The Fermi velocity of MgAg (CsCl type) as a function of biaxial strain in the (001) plane, with a search for a target value

At which biaxial strain in the (001) plane does the Fermi velocity of MgAg (CsCl type) reach 12.58 ×10⁵ m/s, within 0.02 ×10⁵ m/s? I answer this with PBEsol calculations in GPAW 26.7.0. I could only run the calculations at 0, +1.5, +3 and +4.5 %.

The first run, at 0 %, gives 12.71 ×10⁵ m/s.

At the extreme setting used first, the computed value is too high. The remaining settings lie on a single side, and +1.5 % is taken next. It gives 12.64 ×10⁵ m/s.

From a straight line through the last two points, the target should lie at about +2.8 %. The closest setting I can use is +3 %, and it gives 12.58 ×10⁵ m/s.

This is within the tolerance, so I stopped after three runs.